The aim was to find the biaxial strain in the (001) plane that brings the strain normal to the plane of CuAuBi2S4 (Pm) to -1.678 %, within 0.200 %. I calculated it with PBEsol in GPAW. The answer has to come from runs at -1.5, -0.75, +0.75 and +1.5 %, as I cannot run at any other setting.

I started at -0.75 %, which gives 0.861 %.

The current value is too high. From physics, a crystal that is stretched in a plane usually gets thinner across it. The next setting is therefore +0.75 %, and there the value is -0.837 %.

Drawing a straight line through the last two points puts the target at about +1.49 %. At +1.5 %, the closest available setting, the result is -1.651 %.

With this result the search is finished, after three runs in total.